This section finds the pressure that gives CaC2 (I4/mmm) a density of 2.517 g/cm³, within 0.020 g/cm³. All runs used PBE as implemented in GPAW. Only 0, 5, 10 and 15 GPa are available as settings for the runs.

A first calculation at 15 GPa yields 2.655 g/cm³. The current result is too high. Because pressure raises the density, the search moved to 10 GPa, which gave 2.530 g/cm³. This lies within the tolerance, which ends the search after two runs.